Search over biaxial strain in the (110) plane for Sr2ZrHfO6 (I4/m). Target volume per atom: 13.376 Å³ ± 0.030 Å³. Method MACE-MPA-0+D3(BJ), program MACE. The available settings are -3, -2, -1 and 0 %, and no others can be run.

First run at −2 % gives 13.544 Å³.

Current result: too high. Because stretching a crystal usually gives it more volume, −3 % is the setting to try next. The run gives 13.360 Å³. That meets the target of 13.376 Å³ within tolerance. Search closed after two runs.